Among 9 crystals of space group R-3m, we seek one whose c-axis lattice thermal conductivity at 300 K equals 16.52 W/(m K) within 0.90 W/(m K), evaluating the candidates one after another with PBEsol in VASP.

The table below gives the known mean atomic mass of each candidate.

```
candidate,mean atomic mass (u)
RbScS2,48.6
Zn2GaIn3O8,48.1
CdCN2,38.1
Mg3Zn2O5,28.4
K4BeAs2,45.0
MgCN2,16.1
CaMgO2,24.1
ScAl2InN4,33.7
BP,20.9
```

Among crystals of space group R-3m, a higher mean atomic mass has mostly gone with a lower c-axis lattice thermal conductivity at 300 K in earlier results, which helped direct the search.

1. The first candidate is Mg3Zn2O5, whose c-axis lattice thermal conductivity at 300 K comes out as 6.25 W/(m K).
2. This is too low, so a crystal with a lower mean atomic mass comes next: CaMgO2, whose mean atomic mass is 24.1 u. It gives 16.45 W/(m K).

Its value matches the target of 16.52 W/(m K) within the tolerance, so this crystal is the one the search was looking for.